# Screening of crystals of four elements for a prescribed minimum direct gap

Using GPAW 26.7.0 and LDA, the minimum direct gap is calculated for candidates from a set of 13 crystals of four elements, one at a time, until a value within 0.090 eV of 2.499 eV is found. The crystal structures were relaxed beforehand with PBE+D3(BJ).

For guidance, the previously known mean atomic mass of each candidate is listed.

```
candidate,mean atomic mass (u)
WMoSeS3 (Pm),75.8
ZrSn4Se2S8 (P3m1),65.4
MgCdH4O4 (C2/m),20.5
Ga3InTeSe3 (P3m1),86.1
SbAsTe2S (R3m),96.8
HfSnSeS3 (P3m1),78.7
Ti2BrN2Cl (Pmm2),39.9
WMo3Se3S5 (Pm),72.4
AlGa4In3Se8 (P3m1),80.1
TaReMo2S8 (Pmm2),68.0
LiNbSb2O6 (P4mm),43.9
In4TeSeS2 (Cm),91.2
Al2SbAsO8 (P222),31.6
```

For crystals of four elements, earlier results indicate that mean atomic mass and minimum direct gap mostly move in opposite directions: a higher mean atomic mass goes with a smaller minimum direct gap. This relation is used to select candidates.

Starting with WMoSeS3, the calculation yields a minimum direct gap of 1.497 eV. Since the value falls short of the target, the search moves to a lower mean atomic mass. LiNbSb2O6, at 43.9 u, gives 1.065 eV. The outcome for LiNbSb2O6 does not follow the rule of thumb, so mean atomic mass cannot be the only relevant quantity. The search continues with the remaining candidates. To raise the result, MgCdH4O4 is chosen, whose mean atomic mass is lower (20.5 u). Its value is 2.741 eV. Assuming a linear relation between the last two points gives 23.9 u. The remaining candidate closest to this in mean atomic mass is Al2SbAsO8 (31.6 u). Its value is 2.453 eV. This is the crystal that was looked for. No further candidates are examined.